Among 8 crystals that contain iridium, the aim was a density of states near the Fermi level of 1.10 states/eV per atom to within 0.03 states/eV per atom. Each candidate was calculated in turn with r2SCAN in VASP. Each candidate's mean nearest-neighbour distance, taken from earlier calculations, is given in the table.

| candidate | mean nearest-neighbour distance (Å) |
|---|---|
| ThCdIr (P-62m) | 2.8944 |
| Al2CuIrRu2 (P4/mmm) | 2.5673 |
| RhIr (P4/mmm) | 2.7038 |
| Al3NiRhIr (P4mm) | 2.5379 |
| PdIrGe (P4/nmm) | 2.4137 |
| Ti3Ir (Pm-3n) | 2.5737 |
| NiIrGe (P6_3/mmc) | 2.4927 |
| LaIr5 (P6/mmm) | 2.7271 |

Among crystals that contain iridium, earlier results had shown that the density of states near the Fermi level was mostly higher where the mean nearest-neighbour distance was larger. We used this to pick candidates.

First, NiIrGe was calculated and gave 0.52 states/eV per atom. The result was below the target, so LaIr5 came next, at a larger mean nearest-neighbour distance of 2.7271 Å. It gave 1.25 states/eV per atom. Following a straight line through the last two points to a mean nearest-neighbour distance of about 2.6789 Å, we chose RhIr (2.7038 Å). The result was 1.10 states/eV per atom. This was the crystal the search had been looking for, found after three runs.